Volume per atom of crystals of four elements and selection of a candidate

The aim is to identify which of 13 crystals of four elements has a volume per atom of 41.353 Å³, within 0.800 Å³. The volume per atom is calculated for one candidate at a time with r2SCAN in VASP 6.6.1. For guidance, the mean atomic mass of every candidate, known in advance, is tabulated below.

| candidate | mean atomic mass (u) |
|---|---|
| NbAg2AsO6 (R32) | 48 |
| YAlIn2N4 (I-42m) | 50 |
| HfTi2CN2 (Imm2) | 52 |
| Cs2HfI3Br3 (R3m) | 118 |
| Sr2HfTiO6 (Fm-3m) | 50 |
| HfTiTe2Se2 (P2/m) | 107 |
| ZrTiGe2O6 (Pmm2) | 38 |
| Rb2KTaO8 (I-42m) | 43 |
| CsLiSn4Cl10 (I422) | 61 |
| Hf2Ti2NbC5 (R3m) | 61 |
| ReWMoS9 (P3m1) | 63 |
| Si5Ge2PbC4 (R3) | 45 |
| Mg3Zn2CdTe6 (Pm) | 90 |

In earlier results for crystals of four elements, the mean atomic mass and the volume per atom mostly rise together: a higher mean atomic mass goes with a larger volume per atom. This trend is used in selecting the next candidate.

The search begins with Mg3Zn2CdTe6, giving 32.223 Å³. As the last result is too low, Cs2HfI3Br3, with a higher mean atomic mass (118 u), was calculated next and gave 41.778 Å³. The value falls within the tolerance, so the search was stopped at this crystal.